Finding the pressure that gives Ga3InO6 (Cm) the wanted lattice parameter b

For Ga3InO6 (Cm), I'm looking for the pressure that gives a lattice parameter b of 3.143 Å ± 0.002 Å, using WC in SIESTA. For this check, the available settings are 0, 2.5, 5 and 7.5 GPa, so the answer has to come from one of those.

Starting point 0 GPa, result 3.154 Å.

The value so far is too high. Since pressure usually shortens the lattice parameters, the next run goes to 5 GPa, which gives 3.129 Å.

A linear estimate gives about 2.2 GPa. The closest available setting is 2.5 GPa, with 3.142 Å.

Close enough to the target of 3.143 Å. Done after three runs.